Our aim is to tune the biaxial strain in the (001) plane until the mean nearest-neighbour distance of MgCoO2 (Pmc2_1) equals 1.9742 Å within 0.0008 Å, with every step computed using PET-OMat-S in UPET 0.3.1. Runs can be made at -2.25, -1.5, -0.75 and 0 %, but not at values in between or beyond these.

The search opens with a run at 0 %, and the result is 1.9911 Å. The result up to this point is too high. It is known that stretching a crystal usually moves its atoms apart, so the setting has to be shifted accordingly, and with −1.5 % the calculation gives 1.9797 Å. A linear estimate from the last two runs places the target at roughly −2.22 %, so the next run is at the nearest available setting, −2.25 %. It gives 1.9744 Å. With this result inside the tolerance, the search stops, having taken three runs in total.

The table below lists all of the runs described above, in the order in which they were made.

| strain (%) | mean nearest-neighbour distance (Å) |
|---|---|
| 0 | 1.9911 |
| −1.5 | 1.9797 |
| −2.25 | 1.9744 |